At which biaxial strain in the (001) plane does Ta (bcc) have a product of resistivity and mean free path of 4.28 ×10⁻¹⁶ Ω m²? A deviation of up to 0.01 ×10⁻¹⁶ Ω m² is accepted. The search uses PBE calculations run in FLEUR. The geometries come from a prior relaxation with PBEsol. Runs are possible only at the following settings: 0, +1, +2 and +3 %.

At 0 %, the first run gives 4.14 ×10⁻¹⁶ Ω m². Step one took the extreme setting. The value came out too low. This leaves settings on a single side. +2 % is chosen next. The result is 4.22 ×10⁻¹⁶ Ω m². A straight line through the last two runs reaches the target at about +3.5 %. The nearest available setting is +3 %. It gives 4.28 ×10⁻¹⁶ Ω m². This value is within the tolerance around the target of 4.28 ×10⁻¹⁶ Ω m². The search is complete after three runs.

The table that follows records each run of the procedure above in its order of execution.

| strain (%) | resistivity × mean free path (×10⁻¹⁶ Ω m²) |
|---|---|
| 0 | 4.14 |
| 2 | 4.22 |
| 3 | 4.28 |